## Finding a crystal of the desired mean nearest-neighbour distance among crystals of space group R-3c

In this section, 11 crystals of space group R-3c were searched for one with a mean nearest-neighbour distance of 2.8889 Å to within 0.0500 Å. The runs were made one after another with PET-OMat-S in UPET 0.3.1.

For every candidate, the mean atomic mass had been known beforehand. The values are given below.

```
candidate  mean atomic mass (u)
NdAlO3                     43.8
Rh2O3                      50.8
ZnCO3                      25.1
TaAl5                      52.6
AlGaO3                     28.9
ScAlO3                     24.0
Pd2PtBi3                  172.5
TiBO3                      21.3
AlH3                        7.5
SO3                        20.0
InF3                       43.0
```

Earlier results for crystals of space group R-3c had shown that those with a higher mean atomic mass mostly had a larger mean nearest-neighbour distance, and this guided the choice. The first candidate was AlH3, whose mean nearest-neighbour distance came out at 1.7210 Å. As the value was below the target, Pd2PtBi3 was calculated next, having a higher mean atomic mass, 172.5 u. It gave 2.8765 Å. This crystal matched the target, and the search was complete after two runs.